We want the lattice parameter b of BaGe2 (I4_1/amd) to be 6.58 Å, within 0.01 Å. The question is which share of Ge replaced by Si gives this. Calculations with PBEsol in GPAW answer it. The allowed settings are 0, 62.5, 87.5 and 100 %. We cannot run a calculation at any other setting.

We start at 87.5 %. The result is 6.53 Å.

The value is below the target. We do not yet know the direction. A second run at 100 % gives 6.51 Å.

By a linear estimate, the target is reached at about 56 %. We take 62.5 %, the nearest setting. The run gives 6.58 Å.

That is within the tolerance, and no further run is needed.